## Adjusting the density of Hg2SeS (P3m1) by strain along [0001] under uniaxial stress

Using PET-OMat-S in UPET, we look for the strain along [0001] under uniaxial stress at which Hg2SeS (P3m1) reaches a density of 7.310 g/cm³, allowing a deviation of 0.005 g/cm³. Runs exist for -1, 0, +1 and +2 % and for no other settings, so the question has to be answered on this grid.

At 0 %, the starting point, the result is 7.355 g/cm³. As stretching a crystal usually lowers its density, and the present value is too high, the search moves towards +1 %. With this setting we obtain 7.326 g/cm³. A linear estimate based on the last two runs places the target at roughly +1.6 %. At +2 %, the closest setting we can use, the result is 7.299 g/cm³. The settings +1 % and +2 % are neighbours in the available range, and the target of 7.310 g/cm³ lies between their results, yet neither result falls within the tolerance. The closer of the two is +2 %, with 7.299 g/cm³. A straight line between the two results reaches the target at about +1.6 %.